This search targets an in-plane stress of 6.390 GPa, within 0.700 GPa, for NbAs (I4_1md), varying the biaxial strain in the (100) plane. All runs use PBE in CP2K. Runs can be performed at -3, -1.5, +1.5 and +3 %, and at no other setting.

Starting at -1.5 %, the calculation returns -3.531 GPa. It is known that more stretching needs more tensile stress. As the value was too low, the search moved to +3 %, and the result was 6.426 GPa. This meets the target within the tolerance. In total, two runs were needed.